Using r2SCAN in the unnamed code, we calculate the electronic permittivity of 13 crystals that contain silicon one by one until one comes within 0.2 of 4.9. For each candidate, the band gap is already known from earlier calculations:

```
candidate      structure  band gap (eV)
Mg4Si2GeSnN8          P1          3.316
Zr2SiGeO8          I-4m2          5.237
AlAgSiTe4            I-4          1.513
SiSnC2              P3m1          1.982
MgSiO3              Cmcm          6.022
SiN                 Pnnm          2.050
ThSiO4          I4_1/amd          5.616
Mg2SiO4           spinel          5.963
MgSiAsP       I2_12_12_1          1.559
SiO2              P3_121          6.598
SiGe2SnO8             C2          3.665
TiSiC2               R3m          1.550
La2MgSiO6            R-3          4.452
```

The choice is guided by a trend seen in earlier results for crystals that contain silicon: the ones with a larger band gap mostly have a lower electronic permittivity.

1. We start with SiGe2SnO8, which gives 2.8.
2. The result is below the target, so we move to a smaller band gap and try SiSnC2, at 1.982 eV. It gives 7.8.
3. Drawing a straight line through the last two points, the target should be near a band gap of 2.958 eV. We take Mg4Si2GeSnN8 (3.316 eV), the nearest one left, and get 4.6.
4. That is too low, so we pick a crystal with a smaller band gap next: SiN, whose band gap is 2.050 eV. It gives 4.8.

This is close enough to the target of 4.9, so the search ends with this crystal after four runs.